Using UPET with PET-MAD-S 1.6+D3(BJ), we calculate the defect formation energy of 13 hydrogen interstitials, one at a time, looking for a value of 1.22 eV within 0.05 eV. Earlier calculations have already provided the maximum shift of a host atom for all the candidates, which are listed here.

| candidate | crystal structure | defect | max. shift of a host atom (Å) |
|---|---|---|---|
| SnSe2 | CdI2 type | H interstitial, cell of 28 atoms | 0.2 |
| NbP | I4_1md | H interstitial, cell of 37 atoms | 0.0 |
| Sn2SeS3 | Ima2 | H interstitial, cell of 25 atoms | 0.2 |
| Ga4Te2SeS | P3m1 | H interstitial, cell of 33 atoms | 0.7 |
| SiGe7 | Cmm2 | H interstitial, −1% biaxial strain in the (110) plane, cell of 33 atoms | 0.5 |
| SrAgAs | P6_3/mmc | H interstitial, cell of 25 atoms | 0.4 |
| Ga4Se3S | P3m1 | H interstitial, cell of 33 atoms | 0.5 |
| CdHgI4 | P-4m2 | H interstitial, cell of 25 atoms | 0.3 |
| Ga2Si2O7 | C2/m | H interstitial, cell of 34 atoms | 0.8 |
| Sb4Te3Se3 | P-1 | H interstitial, cell of 31 atoms | 0.3 |
| Al2Ga3InN6 | P3m1 | H interstitial, cell of 37 atoms | 0.2 |
| TaNbP2 | Cm | H interstitial, cell of 25 atoms | 0.0 |
| SiGe4 | C2/m | H interstitial, cell of 31 atoms | 0.4 |

Earlier results for hydrogen interstitials show that those with a larger maximum shift of a host atom mostly have a higher defect formation energy, and we use this to guide the choice. We start with the H interstitial in SrAgAs. Its defect formation energy is calculated to be 0.86 eV. The result is below the target, so we move to a crystal with a larger maximum shift of a host atom. We choose the H interstitial in SiGe7 (0.5 Å), which gives 1.25 eV. That matches the target of 1.22 eV within the tolerance, and the search is complete after two runs.